The task is to find which of 9 crystals of space group Cm has an effective electron mass of 1.1 mₑ, within 0.1 mₑ. The effective electron mass is calculated one candidate at a time with PBE in CP2K. Before these calculations, the structures were relaxed with PBEsol, which is a different method from the one used for the values here. The table below lists the minimum direct gap for each candidate, as known from earlier calculations.

```
candidate	minimum direct gap (eV)
CdPbS2	1.34
CaAlTlN2	1.45
Mg3CdO4	1.98
YGa5N6	1.82
CaInTlN2	0.35
CaGaTlN2	0.67
SrHfTa2O8	3.61
AlGaIn2Se6	1.17
GaAl3N4	3.57
```

Among crystals of space group Cm, a larger minimum direct gap has mostly gone with a larger effective electron mass in earlier results. I used that to guide the choice.

Starting with GaAl3N4, the calculated effective electron mass is 0.3 mₑ.

That is too low, so the next candidate should have a larger minimum direct gap: SrHfTa2O8, with a minimum direct gap of 3.61 eV. It gives 1.1 mₑ.

This crystal is the answer, since its result is within the tolerance of the target.